The question is which strain along [001] under uniaxial stress brings the mean nearest-neighbour distance of Cs2Au2I3Cl3 (Fmm2) to 2.787 Å, within 0.001 Å. Calculations with PBE in Quantum ESPRESSO 7.5 answer it. Runs are available only at -1.2, 0, +1.2 and +2.4 %.

At 0 % the result is 2.782 Å. Current result: too low. Because stretching a crystal usually moves its atoms apart, the search moves to +1.2 %. Result: 2.787 Å. The target is 2.787 Å, and this result is within tolerance. The search ends after two runs.